# Reaching a target density in Zr2Hf3N5 (Immm) by varying the biaxial strain in the (100) plane

To find the biaxial strain in the (100) plane at which Zr2Hf3N5 (Immm) has a density of 11.35 g/cm³, within 0.03 g/cm³, a series of PBE calculations was run in VASP. Only the settings -2, -1, 0, +1 and +2 % were available for the runs.

Starting from 0 %, the first result is 11.04 g/cm³. At this point the result is too low. It is known that stretching a crystal usually lowers its density. This points the search toward -1 %, where the value is 11.19 g/cm³.

A linear estimate from the last two results places the target near -2.1 %, so the next run is at -2 %, the closest available setting. It yields 11.33 g/cm³. This meets the target of 11.35 g/cm³ within the tolerance, so the search stops after three runs.